## Finding a crystal with a set change in volume per atom among sulfur-doped crystals

The goal is a change in volume per atom of 2.74 %, to within 0.20 %, among 13 sulfur-doped crystals. Candidates are calculated one after another with PBEsol in the unnamed code.

For every candidate, the distance to the site's neighbours is already available from previous calculations and is listed below.

| candidate | crystal structure | defect | mean distance to neighbours (Å) |
|---|---|---|---|
| In7Sb2As5 | C2/m | S-doped, cell of 28 atoms | 2.814 |
| Cd8Te3Se5 | Cm | S-doped, cell of 32 atoms | 2.568 |
| Mg2ZnCdSe4 | I-42m | S-doped, cell of 32 atoms | 2.457 |
| Ba2In2O5 | Ima2 | S-doped, cell of 36 atoms | 2.422 |
| GaAgO2 | Pna2_1 | S-doped, cell of 32 atoms | 2.268 |
| Ta2F | Fmmm | S-doped, cell of 36 atoms | 2.268 |
| BaZnSnSb2 | Cmc2_1 | S-doped, cell of 30 atoms | 3.099 |
| CdO | rock salt | S-doped, cell of 32 atoms | 2.512 |
| CaNi3O4 | Pm-3n | S-doped, cell of 32 atoms | 2.067 |
| Zn5CdTe6 | Cm | S-doped, cell of 24 atoms | 2.403 |
| ZrNbN2 | P-6m2 | S-doped, cell of 36 atoms | 2.378 |
| SiGe5N8 | Cc | S-doped, cell of 28 atoms | 2.294 |
| MgSnAsP | I2_12_12_1 | S-doped, cell of 32 atoms | 2.580 |

In earlier results for sulfur-doped crystals, distances to the site's neighbours and changes in volume per atom mostly move in opposite directions: a larger distance to the site's neighbours, a smaller change in volume per atom. The selection follows this trend. We start with S-doped SiGe5N8 and obtain 3.42 %. Above the target. Next is S-doped ZrNbN2, whose distance to the site's neighbours is larger at 2.378 Å, with a result of 2.60 %. The crystal fits the target 2.74 %. The search is finished.